Which of the crystals that contain cadmium has the shear modulus we need

To find which of 8 crystals that contain cadmium has a shear modulus within 1 GPa of 18 GPa, I calculated the candidates in turn with MACE-MPA-0, using MACE.

For each candidate, the formation energy is known from calculations done before:

```
candidate              formation energy (eV/atom)
CdBi2O6 (P4_2/mnm)                          -1.03
Mg2ZnCd3O6 (C2/m)                           -1.72
Zn2Cd2HgS5 (R3m)                            -0.58
CdHg3Te3S (Pmm2)                            -0.24
ZnBe3Cd2Te3Se3 (P31m)                       -0.53
Ga3InCd2O8 (R-3m)                           -1.74
Mg2Zn5CdO8 (P1)                             -1.81
CdPbSeS (R3m)                               -0.52
```

The choice was guided by earlier results on crystals that contain cadmium: those with a higher formation energy mostly have a lower shear modulus.

First up was Mg2ZnCd3O6, at 57 GPa. The result exceeded the target, and a candidate with a higher formation energy was chosen, CdHg3Te3S at -0.24 eV/atom. This gave 14 GPa. The last two points, on a straight line, suggest a formation energy of about -0.38 eV/atom. Among those left, CdPbSeS is nearest with -0.52 eV/atom. It came out at 18 GPa. So this is the crystal I was looking for, and I stopped after three runs.